# Finding the thickness of a film with (11-20) faces that gives NaBiS2 (R-3m) the wanted minimum direct gap

This memo tracks a search on NaBiS2 (R-3m). The thickness of a film with (11-20) faces is varied until the minimum direct gap is 2.535 eV within 0.050 eV. All runs use PBEsol in VASP. The run grid is fixed at 4, 8, 12 and 16.1 Å. Points between these settings cannot be run.

The first run is at 16.1 Å. It gives 1.492 eV.

The first run used a setting at the end of the range. Its result was too low. Only settings on one side remain. The next run uses 12 Å. It gives 1.623 eV.

The change helped but fell short. A run further out, at 4 Å, gives 2.547 eV.

That meets the target of 2.535 eV within the tolerance. No further runs are needed.

Run log, in chronological order:

| thickness (Å) | minimum direct gap (eV) |
|---|---|
| 16.1 | 1.492 |
| 12 | 1.623 |
| 4 | 2.547 |